I sought, among 9 crystals of four elements, a crystal with an effective electron mass of 0.199 mₑ within 0.006 mₑ. The effective electron mass was computed with TASK in VASP, one candidate at a time. The atomic positions and cell shapes are those obtained by an earlier relaxation with PBEsol. The table below gives the minimum direct gap for each candidate, as obtained in earlier calculations.

| candidate | structure | minimum direct gap (eV) |
|---|---|---|
| ZnHgSeS | P3m1 | 1.33 |
| Al3In2As4P | Imm2 | 2.28 |
| Cd5Te2Se2S | R3m | 1.39 |
| Tl2HgSiTe4 | I-42m | 1.28 |
| GaCuHg2Te4 | I-4 | 0.37 |
| LiGaHg2Te4 | I-4 | 1.35 |
| Zn5Te2Se2S | R3m | 1.84 |
| GaInCdTe4 | I-4 | 1.97 |
| GaAgHg2Te4 | I-4 | 0.38 |

Among crystals of four elements, a larger minimum direct gap has mostly gone together with a larger effective electron mass in earlier results, and I let this guide my choice.

For ZnHgSeS, the first candidate, I obtain 0.131 mₑ. As the value is too low, I went on to Zn5Te2Se2S, whose minimum direct gap of 1.84 eV is larger. The calculation gives 0.195 mₑ. The search is over: this is the crystal that meets the target of 0.199 mₑ.